I wanted to find the strain along [100] under uniaxial stress at which ScNbO4 (Cmmm) has a uniaxial stress of 3.8 GPa (tolerance 0.7 GPa), so I ran Quantum ESPRESSO 7.5 with PBEsol at several settings. Of all the settings, only -1.6, -0.8, +0.8 and +1.6 % are open to me for runs.

The first calculation was at +1.6 %. It came out at 6.7 GPa.

The last result was too high, and since more stretching needs more tensile stress, +0.8 % was the sensible next setting. That run gave 3.4 GPa.

That falls within the tolerance, so I did not need further runs. It took two runs in all.

Exactly 3.8 GPa should be reached near +0.897 %, interpolating between the results.